### Finding the pressure at which ReMoS4 (P-6m2) reaches a set volume per atom

Goal: a volume per atom of 16.71 Å³ for ReMoS4 (P-6m2), within 0.03 Å³, by adjusting the pressure. All runs use PBE+D3(BJ) in VASP. The available settings are 0, 0.5, 1, 1.5 and 2 GPa. I cannot run the calculation at any other value.

Starting at 0 GPa, I get 17.00 Å³. So far the result has been too high. Pressure lowers the volume per atom, which is why I chose 1 GPa for the next run. The result was 16.70 Å³. The value is within the tolerance, which completes the search in two runs. An interpolation between the runs puts the exact value of 16.71 Å³ at about 0.967 GPa.